For YAl2N3 (Cmc2_1), the share of Al replaced by Ga that brings the formation energy to -1.53 eV/atom within 0.03 eV/atom was sought through calculations with PBEsol in Quantum ESPRESSO 7.5. Runs are restricted to the settings 0, 25, 50, 75 and 100 %.

At 75 %, the first calculation yielded -1.08 eV/atom. The result exceeds the target. Since one run cannot indicate the direction, a further run was made at 50 %, which yielded -1.23 eV/atom. Continuing in the same direction, a run was made at 25 %, which yielded -1.39 eV/atom. A straight line through the last two runs reaches the target at about 3 %. The nearest available setting, 0 %, gave -1.54 eV/atom. The search was concluded at 0 %, where -1.54 eV/atom meets the target, after four runs.